The aim here is to find the share of Ge replaced by C at which Si5Ge3 (Amm2) has a mean nearest-neighbour distance of 2.37 Å, to within 0.02 Å, using PBEsol in GPAW. The choice is restricted to the settings 0, 33.3, 66.7 and 100 %, since runs are possible at these values only.

We start at 100 %, which gives 1.95 Å. With the first run already at an end of the range and its value too low, there was just one direction left to go. Moving that way to 33.3 % gave 2.15 Å. We are heading in the right direction but are not there yet. A run at 0 %, further along, gives 2.38 Å. The result falls within the tolerance, which completes the search in three runs.

For reference, every run described above is collected in the following table, in the order it was carried out.

| share replaced (%) | mean nearest-neighbour distance (Å) |
|---|---|
| 100 | 1.95 |
| 33.3 | 2.15 |
| 0 | 2.38 |